# Finding the number of layers that gives MoS2 (P6_3/mmc) a target ionisation energy

This workflow looks for the number of layers that brings the ionisation energy of MoS2 (P6_3/mmc) to 5.416 eV, with a tolerance of 0.020 eV. The calculations use HSE06@PBE in GPAW. The calculations start from structures that were relaxed earlier with PBE+D3(BJ). Runs are available only at the following settings: 1, 2, 3 and 4 layers.

The starting point is 1 layer, and the result there is 6.035 eV. Because the first run was made at an extreme setting and came out too high, every remaining choice lies on one side of it. The workflow therefore moves to 2 layers, and this run returns 5.621 eV. The change was in the right direction but too small. Moving further, to 3 layers, gives 5.473 eV. This is closer, but the target has not yet been reached. The next run continues in the same direction, at 4 layers, and gives 5.417 eV. With this result inside the tolerance, the workflow stops, having used four runs in total.